Which biaxial strain in the (10-10) plane gives ZnTe (P6_422) a minimum direct gap of 0.587 eV, within 0.005 eV? Calculations with PBEsol, carried out in SIESTA, settle this. The accessible settings are limited to -3, -2, -1 and 0 %.

At 0 %, the first calculation gives 0.638 eV.

The first run used an extreme setting, and its value was too high. Only settings on one side therefore remain. The next run uses -2 %. It gives 0.587 eV.

With this value the target is reached within the tolerance. The search is complete.